The search covers 13 crystals that contain sulfur. The target is a volume per atom of 22.40 Å³ with a tolerance of 0.60 Å³, and each candidate is calculated singly with r2SCAN in the unnamed code. The table below lists the candidates together with their mean atomic mass, which is already known.

| candidate | structure | mean atomic mass (u) |
|---|---|---|
| In4Se3S3 | R32 | 79 |
| ZnBe3Te2S2 | R3m | 51 |
| Li4SeSO8 | P-1 | 19 |
| Zn4S3O | P6_3mc | 47 |
| BaSnS2 | P2_1/c | 80 |
| Ga2CdS4 | I-4 | 54 |
| Ga2Cu2Te3S | C2 | 85 |
| ZnCd3S4 | I-42m | 66 |
| Ca3GeS | Imma | 45 |
| CdCu2SnSe2S2 | Fmm2 | 73 |
| MgZn4S2O3 | Cm | 40 |
| WMoS6 | P4/mmm | 59 |
| ZrSnS3 | R3m | 61 |

For crystals that contain sulfur, those with a higher mean atomic mass have mostly shown a larger volume per atom in earlier results. The choice of the next candidate follows this pattern.

The first candidate is In4Se3S3. Its volume per atom comes out as 24.04 Å³. Since the result is too high, a candidate with a lower mean atomic mass is chosen. CdCu2SnSe2S2 has a mean atomic mass of 73 u and gives 22.81 Å³. This is the crystal that was looked for. No further candidate needs to be examined.